A screen of crystals that contain palladium by volume per atom

Among 13 crystals that contain palladium, one was sought with a volume per atom of 21.55 Å³, within 0.40 Å³. The PET-OMat-S calculations, run in UPET, took one candidate at a time.

The known mean atomic mass of the candidates is shown in the following table.

<table>
<tr><th>candidate</th><th>structure</th><th>mean atomic mass (u)</th></tr>
<tr><td>Cd7Pd3</td><td>Im-3m</td><td>110.61</td></tr>
<tr><td>PdSb</td><td>zinc blende</td><td>114.09</td></tr>
<tr><td>Al4NiPd</td><td>P4/mmm</td><td>45.51</td></tr>
<tr><td>CoPd3Te2Se2</td><td>P3m1</td><td>98.92</td></tr>
<tr><td>CuPdSi2Ge2</td><td>R3m</td><td>61.90</td></tr>
<tr><td>Fe4Ni2PdPt</td><td>P4/mmm</td><td>80.28</td></tr>
<tr><td>Ni3Pd2PtRu2</td><td>Pmm2</td><td>98.27</td></tr>
<tr><td>Co2Pd</td><td>CdI2 type</td><td>74.76</td></tr>
<tr><td>ZrFePdSi2</td><td>I-4m2</td><td>61.93</td></tr>
<tr><td>ZrPdGe</td><td>half-Heusler</td><td>90.09</td></tr>
<tr><td>Pd3Sn7</td><td>Im-3m</td><td>115.02</td></tr>
<tr><td>In4NiPd</td><td>P4/mmm</td><td>104.07</td></tr>
<tr><td>CoPd3Si2Ge2</td><td>P4mm</td><td>72.45</td></tr>
</table>

Among crystals that contain palladium, a higher mean atomic mass had mostly gone together with a larger volume per atom in earlier results. The search made use of this.

First came PdSb, and its volume per atom turned out to be 27.14 Å³. With the result too high, the next pick was ZrPdGe, whose mean atomic mass was lower at 90.09 u. It gave 19.59 Å³. Fitting a straight line to the two latest results gave a mean atomic mass of about 96.32 u. The nearest remaining candidate, Ni3Pd2PtRu2 with 98.27 u, yielded 13.35 Å³. Ni3Pd2PtRu2 went against the rule of thumb and moved the result away from the target. Other factors besides the mean atomic mass were at work, and the search continued. With the result too low, the next pick was Cd7Pd3, whose mean atomic mass was higher at 110.61 u. It gave 21.82 Å³. That was close enough to 21.55 Å³, so this crystal was the one the search had been looking for. It took four runs.